How the share of Sb replaced by As sets the Poisson's ratio of AlGa4Sb5 (Imm2)

Our target is a Poisson's ratio of 0.288 for AlGa4Sb5 (Imm2), within 0.001, and the setting to vary is the share of Sb replaced by As. Each run is a MACE-MPA-0 calculation in MACE. The choice is limited, as the calculations can be carried out only at 40, 60, 80 and 100 %.

At 80 %, the starting point, the result is 0.286. So far the value is too low, and with a single run there is no telling which direction helps. At 40 %, the second run gives 0.275. The last change made matters worse, so we switch to the other side and run at 100 %. The result is 0.288. The result is within the tolerance, so the search finishes after three runs.